Target effective hole mass: a search through crystals that contain magnesium

Calculations with rSCAN in VASP were run on 10 crystals that contain magnesium, one at a time, to find one whose effective hole mass reached 1.60 mₑ within 0.05 mₑ. Structures used here came from an earlier relaxation with r2SCAN.

Values of band gap from earlier calculations, one per candidate:

| candidate | structure | band gap (eV) |
|---|---|---|
| Mg5Hg3SeS7 | P3m1 | 0.95 |
| Mg3Zn2Cd3Se8 | Pm | 1.75 |
| Mg3Zn2Cd3Te8 | Pm | 1.60 |
| Lu2MgO4 | I4/mmm | 3.90 |
| Mg5Zn2O7 | Immm | 3.30 |
| MgZnCd3Te4Se | C222 | 1.40 |
| Mg3Zn2Cd3S8 | Pm | 2.40 |
| MgSc2O4 | I4/mmm | 2.88 |
| MgTiO3 | C2/m | 3.15 |
| MgCd5SeS5 | P31m | 1.80 |

For crystals that contain magnesium, earlier results showed band gap and effective hole mass rising together: where the band gap was larger, the effective hole mass was mostly larger as well. The candidates were chosen accordingly.

1. Started with MgCd5SeS5, which gave 0.46 mₑ.
2. Result too low. Moved to a larger band gap with Mg5Zn2O7 (3.30 eV): 1.59 mₑ.

The value fell within the tolerance, so the search ended with this crystal.